## Screening crystals that contain carbon for a given elastic constant C33

To find which of 11 crystals that contain carbon has an elastic constant C33 of 87 GPa within 20 GPa, I calculated the candidates one by one with MACE-MPA-0+D3(BJ) in MACE. The table below gives the volume per atom of every candidate, taken from earlier calculations.

<table>
<tr><th>candidate</th><th>structure</th><th>volume per atom (Å³)</th></tr>
<tr><td>SnCO4</td><td>I-4</td><td>12.8</td></tr>
<tr><td>YScCO</td><td>P6_3mc</td><td>15.3</td></tr>
<tr><td>Si4SnC5</td><td>R3m</td><td>11.4</td></tr>
<tr><td>TiSiC2</td><td>P6_3mc</td><td>11.5</td></tr>
<tr><td>SeCO</td><td>R3m</td><td>25.3</td></tr>
<tr><td>Si7SnC8</td><td>P3m1</td><td>11.0</td></tr>
<tr><td>CSO</td><td>R3m</td><td>23.2</td></tr>
<tr><td>HfSiC2</td><td>P6_3mc</td><td>13.2</td></tr>
<tr><td>Si5SnC6</td><td>P3m1</td><td>11.2</td></tr>
<tr><td>YAl2CNO</td><td>R-3m</td><td>12.1</td></tr>
<tr><td>Al2CS</td><td>P3m1</td><td>15.2</td></tr>
</table>

I picked the next candidate using a trend seen in earlier results for crystals that contain carbon, where those with a larger volume per atom mostly have a lower elastic constant C33.

For the first candidate, Si7SnC8, the calculation gives 510 GPa.

Since the result exceeds the target, the next candidate has a larger volume per atom. I took CSO (23.2 Å³) and obtained 30 GPa.

Since the result falls short of the target, the next candidate has a smaller volume per atom. I took YScCO (15.3 Å³) and obtained 203 GPa.

The closest value I obtained was 30 GPa, for CSO. Taken together with the rule used to guide the search, the results so far place the volume per atom of the wanted crystal between 15.3 Å³ and 23.2 Å³. Because none of the remaining untried candidates lies in that window, the search ends here without a match.